# Which biaxial strain in the (0001) plane gives VMoSe2S2 (P3m1) the mean nearest-neighbour distance we want?

In this exercise, we look for the biaxial strain in the (0001) plane at which VMoSe2S2 (P3m1) has a mean nearest-neighbour distance of 2.396 Å, to within 0.002 Å. The calculations use PBE+D3(BJ) in VASP 6.6.1. The available runs cover -2.4, -1.2, 0, +1.2 and +2.4 %, and no other settings.

The calculation at 0 % comes out at 2.413 Å. So far the value is too high. Since stretching a crystal usually moves its atoms apart, the next run uses −1.2 %, which gives 2.405 Å. A straight line through the last two runs reaches the target at about −2.5 %. The nearest available setting is −2.4 %, which gives 2.397 Å. The result is within the tolerance, and the search is finished after three runs.

All runs so far are summarised below, listed in the order in which they were made.

| strain (%) | mean nearest-neighbour distance (Å) |
|---|---|
| 0 | 2.413 |
| −1.2 | 2.405 |
| −2.4 | 2.397 |